Calculations with PBEsol in SIESTA are used to find at which biaxial strain in the (001) plane the Fermi velocity of ZrNbN2 (P4/mmm) equals 9.52 ×10⁵ m/s, within 0.03 ×10⁵ m/s. Calculations are available only at -4.5, -3, -1.5 and 0 %.

Starting at -1.5 %, the result is 9.01 ×10⁵ m/s.

That is too low. To find out which way the value moves, a second run is made at -4.5 %, and it gives 9.51 ×10⁵ m/s.

The result is within the tolerance, and with that the search is complete after two runs.